The question is which biaxial strain in its plane brings the electron affinity of ZrTiSn2S8 (single layer) to 6.111 eV, within 0.006 eV. It is answered with PBE in CP2K. Values are available at 0, +0.75, +1.5 and +3 %. Other settings have no entries.

We start at 0 %. This gives 6.039 eV. At the end setting of the first run, the value was too low. So the search can only move one way. +0.75 % comes next, with a result of 6.072 eV.

Drawing a straight line through the last two results puts the target near +1.64 %. The closest setting we can use is +1.5 %. The result is 6.099 eV. This is closer, but not close enough. We go further, to +3 %. The result is 6.128 eV. There is no setting within the tolerance. The target, 6.111 eV, lies between the results for +1.5 % and +3 %. No other setting falls between these two. Of the two, +1.5 % is closer, with 6.099 eV. A linear estimate for the target is about +2.12 %.